Using PBEsol in CP2K, we searched for the share of La replaced by Y at which the lattice parameter a of La2O3 (P-3m1) came to 3.6411 Å, within 0.0100 Å. The only settings at which runs could be carried out were 0, 25, 50, 75 and 100 %.

I started at 25 %, which gave 3.8694 Å. The value was above the target. Since one run could not show the direction, a second run was made at 50 %, which gave 3.8062 Å. The direction was right but the step was too small. A run further on, at 75 %, gave 3.7121 Å. A straight line through the last two runs reached the target at about 94 %. The nearest available setting was 100 %, which gave 3.6442 Å. Since this lay within the tolerance, no further runs were needed, and four runs had been made in total.

Every calculation mentioned so far is shown in the table below, listed in the order in which it was run.

```
share replaced (%)   a (Å)
25                  3.8694
50                  3.8062
75                  3.7121
100                 3.6442
```